Using PBE in GPAW, I calculate the ionisation energy of one candidate at a time, looking among 10 films that contain titanium for a value of 7.39 eV within 0.20 eV. The crystal structures were relaxed beforehand with PBEsol.

The table below lists the band gap of every candidate, taken from earlier calculations.

```json
[
  {"candidate": "HfTiO4(110)", "crystal structure": "Pmc2_1", "film": "3.6 Å", "band gap (eV)": 3.715},
  {"candidate": "TiZnO3(0001)", "crystal structure": "R-3", "film": "9.2 Å", "band gap (eV)": 3.208},
  {"candidate": "TiSiGeC(11-20)", "crystal structure": "P3m1", "film": "3.6 Å", "band gap (eV)": 0.230},
  {"candidate": "TiGeO4(100)", "crystal structure": "Pmn2_1", "film": "8.7 Å", "band gap (eV)": 2.199},
  {"candidate": "TiC(110)", "crystal structure": "zinc blende", "film": "10.0 Å", "band gap (eV)": 0.252},
  {"candidate": "Ti2SO3(001)", "crystal structure": "–", "film": "9 Å, S at the surface", "band gap (eV)": 2.017},
  {"candidate": "TiSnS4(110)", "crystal structure": "Imma", "film": "12.5 Å", "band gap (eV)": 0.468},
  {"candidate": "TiGe2O6(001)", "crystal structure": "C2", "film": "17.3 Å", "band gap (eV)": 3.635},
  {"candidate": "TiO2(001)", "crystal structure": "P2_1/c", "film": "4.9 Å", "band gap (eV)": 2.758},
  {"candidate": "Ti4SeO7(100)", "crystal structure": "–", "film": "12 Å, Se at the surface", "band gap (eV)": 1.181}
]
```

Among films that contain titanium, a larger band gap has mostly gone with a higher ionisation energy in earlier results. This guides which candidate I try next. My first run is for Ti4SeO7(100). The ionisation energy is 6.47 eV. Since the value falls short, I move to a larger band gap and choose Ti2SO3(001) (2.017 eV). The result is 7.17 eV. A linear estimate places the target at about 2.280 eV in band gap. Among the remaining crystals, TiGeO4(100) (2.199 eV) is nearest. Its result is 6.44 eV. The result of TiGeO4(100) moved away from the target, against the rule of thumb, so the band gap is not all that counts. Since the value falls short, I move to a larger band gap and choose TiZnO3(0001) (3.208 eV). The result is 6.42 eV. Contrary to the rule of thumb, the result for TiZnO3(0001) drifted away from the target. The band gap is not the only factor. Since the value falls short, I move to a larger band gap and choose HfTiO4(110) (3.715 eV). The result is 7.32 eV. The result is close enough to 7.39 eV. I take this crystal as the answer.